To find the pressure that gives Sn2Pb3O7 (I4/mmm) a volume per atom of 14.446 Å³ within 0.070 Å³, I ran SevenNet-l3i5 calculations in SevenNet 0.13.0. Settings other than 0, 5, 10 and 15 GPa cannot be run.

At 0 GPa, the first run gives 14.995 Å³.

The value so far is too high. Since pressure lowers the volume per atom, the next run was 10 GPa, which gave 13.977 Å³.

A straight line through the last two runs reaches the target at about 5.4 GPa. The nearest available setting is 5 GPa, which gives 14.437 Å³.

That is close enough to 14.446 Å³, so no further runs are needed.